Which of 13 point defects in crystals that contain zirconium has a substitution energy of 6.55 eV, within 0.30 eV? The substitution energy is calculated with MACE-MPA-0 in MACE, one candidate at a time. The table below lists the candidates together with their change in volume per atom, as obtained in earlier calculations.

| candidate | crystal structure | defect | change in volume (%) |
|---|---|---|---|
| ZrHf3O8 | Pmm2 | In-doped, cell of 24 atoms | 2.773 |
| Zr2CN | P-3m1 | Cl-doped, cell of 36 atoms | 1.775 |
| ZrHfTi2N4 | C2/m | Mo-doped, cell of 32 atoms | 0.274 |
| ZrTi3N4 | Cmmm | P-doped, cell of 32 atoms | 2.792 |
| ZrHf4N5 | R-3m | C-doped, cell of 30 atoms | 0.325 |
| ZrO2 | Pca2_1 | In-doped, cell of 24 atoms | 1.870 |
| ZrCuSi2 | P4/nmm | Ga-doped, cell of 32 atoms | 0.323 |
| ZrN | rock salt | Nb-doped, cell of 32 atoms | -0.572 |
| ZrGeO4 | I4_1/a | Si-doped, cell of 24 atoms | -1.338 |
| Zr5HfN6 | P2/m | O-doped, cell of 24 atoms | 0.414 |
| ZrSiS | P4/nmm | Cl-doped, cell of 24 atoms | 1.157 |
| Zr3TaAl2C2 | P3m1 | N-doped, cell of 32 atoms | -0.760 |
| Zr4CN3 | Cmmm | O-doped, cell of 32 atoms | 0.050 |

The choice of candidates is guided by a trend seen in earlier results for point defects in crystals that contain zirconium, in which a larger change in volume per atom is mostly accompanied by a higher substitution energy.

The first calculation, for In-doped ZrHf3O8, yields 7.62 eV.

Since the value is too high, the next candidate should have a smaller change in volume per atom. In-doped ZrO2, with 1.870 %, gives 6.73 eV.

This crystal is therefore the one sought, and the search ends here.